## Selecting crystals that contain nickel by mean nearest-neighbour distance

Which of 8 crystals that contain nickel has a mean nearest-neighbour distance of 2.34 Å, within 0.03 Å? The mean nearest-neighbour distance is calculated with PBE in the unnamed plane-wave code, one candidate at a time. The candidates and their mean atomic masses, known in advance:

```
candidate           mean atomic mass (u)
Ni2CuSn (Heusler)                     75
Ni6MoSi6 (P6/mmm)                     47
TiNiO3 (R-3)                          31
Zr6NiTe2 (P-62m)                      96
Fe2Co2Ni3Pt (P4mm)                    75
NiSnBi2O6 (Cm)                        69
ZnNiO2 (P1)                           39
TiNi (P4/mmm)                         53
```

The candidates are crystals that contain nickel. Earlier results for crystals that contain nickel indicate that a higher mean atomic mass mostly comes with a larger mean nearest-neighbour distance, and this guides which candidate is tried.

1. A first calculation for TiNiO3 yields 1.92 Å.
2. This is too low, so a crystal with a higher mean atomic mass is next: TiNi, with 53 u. It gives 2.63 Å.
3. A straight line through the last two results puts the target at a mean atomic mass of about 44 u. Ni6MoSi6 comes nearest among those left (47 u) and gives 2.38 Å.
4. By linear estimate from the last two results, the target lies near a mean atomic mass of 46 u. The closest remaining candidate, ZnNiO2 at 39 u, gives 1.97 Å.

Search result: none. The expected mean atomic mass lies between 39 u and 47 u, according to the search rule and the values computed so far. None of the untried candidates has a mean atomic mass in this range. The closest value, 2.38 Å, belongs to Ni6MoSi6.